At what pressure is the volume per atom of BaSe (rock salt) equal to 31.33 Å³, within 0.20 Å³? PBEsol calculations in VASP 6.6.1 give the answer. The search is limited to 0, 1.5, 3 and 6 GPa, as runs at other settings are not possible.

Starting at 0 GPa gives 35.12 Å³. The current value is too high. It is known that pressure lowers the volume per atom. This points to 3 GPa, and the run there gives 32.93 Å³. The last two results, joined by a straight line, hit the target at about 5.2 GPa. A run at 6 GPa, the nearest setting, gives 31.31 Å³. 6 GPa gives 31.31 Å³. That meets the target, after three runs.